## Finding the pressure that gives Mn3Ge (P6_3/mmc) the net spin moment per atom we want

Our goal here is a net spin moment per atom of 1.067 μB for Mn3Ge (P6_3/mmc), within 0.007 μB. We vary the pressure and calculate each setting with PBEsol in VASP. The settings we can actually compute are 0, 4, 8, 12 and 16 GPa, and that is the full list.

Running first at 0 GPa, we get 1.107 μB. Starting at an end of the range, we get a value that is too high. That leaves one direction to search in. 4 GPa comes next and gives 1.068 μB. That is within the tolerance, so we stop here after two runs.